**Screening of crystals that contain tungsten for a target shear modulus**

The aim was to identify, among 11 crystals that contain tungsten, a crystal whose shear modulus equals 180 GPa to within 3 GPa. Calculations at the PET-MAD-S 1.6 level were run with UPET 0.3.1 for one candidate at a time.

Values of formation energy from earlier calculations are collected below for all candidates.

| candidate | formation energy (eV/atom) |
|---|---|
| WMo3Si8 (Immm) | −0.427 |
| HfRuWC (P-6m2) | −0.303 |
| TiAl6W (Cmmm) | −0.349 |
| WMoP3N (Cm) | −0.278 |
| TaW2Mo (Pmmm) | −0.091 |
| IrW7 (Pm-3) | −0.009 |
| NbWMo2 (Heusler) | −0.086 |
| W3MoSi7Ge (Pmm2) | −0.286 |
| TiVWN3 (Amm2) | −1.216 |
| NbW3 (Fm-3m) | −0.040 |
| ZrTaW2Si8 (C222) | −0.303 |

The selection is guided by earlier results for crystals that contain tungsten, in which a higher formation energy mostly went with a lower shear modulus.

The first candidate was TaW2Mo, for which a shear modulus of 98 GPa was obtained.

Since the last result was too low, a candidate with a lower formation energy was taken. For WMo3Si8 (−0.427 eV/atom), 179 GPa was obtained.

This crystal is therefore the one that was sought, and the search is ended.